### Selection of a crystal by formation energy from crystals of space group C2/m

The task was to identify which of 16 crystals of space group C2/m has a formation energy of -2.8546 eV/atom within 0.1000 eV/atom. The formation energy was computed successively for individual candidates with PBE in VASP 6.6.1.

The mean nearest-neighbour distance of each candidate, known from earlier calculations, is listed in the following table.

```
candidate	mean nearest-neighbour distance (Å)
Sc3InN4	2.24
Ga6SbPS4	2.55
Cu5Pd	2.56
Al5Co2Ru3	2.52
MgTiO3	1.90
Mg3ZnO4	2.13
Zr5C2N3	2.30
AlGa2Cu3O6	1.90
InAg7O4	2.11
LaNbSn2O6	2.10
HfTi2SiO8	1.88
Cs2PdI2F4	2.40
Cu5AuSn6	2.63
CrW3Mo2N6	2.14
Pt2IrTe6	2.69
BaNi2As2	2.57
```

The choice of candidates was guided by earlier results for crystals of space group C2/m, in which a larger mean nearest-neighbour distance mostly goes with a higher formation energy.

1. We began with CrW3Mo2N6, for which the formation energy is -0.3164 eV/atom.
2. With the value above the target, the search moved to HfTi2SiO8, a crystal with a smaller mean nearest-neighbour distance (1.88 Å), which gives -2.9994 eV/atom.
3. Since the result is too low, MgTiO3, whose mean nearest-neighbour distance is larger at 1.90 Å, was calculated next, giving -2.9050 eV/atom.

The result lies within the tolerance, and this crystal is therefore the one sought.